## Matching a required band gap within a set of crystals that contain indium

From 14 crystals that contain indium, a crystal is to be identified whose band gap is 1.37 eV, within 0.06 eV. The band gap is obtained one candidate at a time from PBE calculations in PySCF 2.15.1. Prior to the calculations, each crystal structure had been relaxed with PBEsol.

For each candidate, the already known mean atomic mass is listed below.

| candidate | mean atomic mass (u) |
|---|---|
| In3SbAs2 (P3m1) | 103 |
| AlIn2As3 (P3m1) | 80 |
| Sc3GaIn2N6 (P2/m) | 43 |
| AlIn5N6 (P31m) | 57 |
| In2O3 (R-3c) | 56 |
| GaInAsP (Pmm2) | 73 |
| AlGa2InP4 (P-4m2) | 51 |
| AlIn2SbAs2 (P3m1) | 88 |
| In2B2SbP3 (Fmm2) | 58 |
| Ga3InAsN3 (P3m1) | 55 |
| In3SbAsP (P3m1) | 95 |
| Al2In3BN6 (P31m) | 41 |
| InPt3 (Cu3Au type) | 175 |
| NbInSiGeO8 (I-4m2) | 36 |

The choice is guided by earlier results for crystals that contain indium: where the mean atomic mass is higher, the band gap mostly takes a smaller value. The first crystal calculated is In3SbAsP, with a result of 0.00 eV. Since the value is too low, a candidate with a lower mean atomic mass is chosen, namely NbInSiGeO8 (36 u). The calculation gives 2.87 eV. The last two results suggest, by a linear estimate, a mean atomic mass of about 67 u. GaInAsP is closest among those left, at 73 u. It yields 0.30 eV. A straight line through the last two results puts the target at a mean atomic mass of about 58 u. Of the crystals left, In2B2SbP3 comes nearest, with 58 u. It gives 0.00 eV. The result for In2B2SbP3 moved away from the target, contrary to the rule of thumb. The mean atomic mass is therefore not all that determines the result. The search continues. As the value falls short of the target, the next candidate should have a lower mean atomic mass. This is Sc3GaIn2N6, at 43 u, which gives 1.35 eV. As this agrees with the target value of 1.37 eV within the tolerance, this crystal is the one sought.